Dependence of the volume per atom of SnO2 (rutile) on biaxial strain in the (110) plane

At what biaxial strain in the (110) plane does the volume per atom of SnO2 (rutile) reach 11.88 Å³ within 0.05 Å³? Runs with rigid-ion Morse in LAMMPS settle this. Calculations are available only at -2.4, -1.2, 0, +1.2 and +2.4 %, so the answer must be chosen from these settings.

At 0 %, the starting point, the result is 11.97 Å³.

The value so far is too high. Since stretching a crystal usually gives it more volume, the next run uses -1.2 %, which gives 11.74 Å³. With 11.88 Å³ lying between the results for the adjacent settings -1.2 % and 0 %, and neither result within the tolerance, no setting qualifies. The result for 0 %, 11.97 Å³, is the closest. Linear interpolation suggests about -0.5 % as the setting that would reach the target.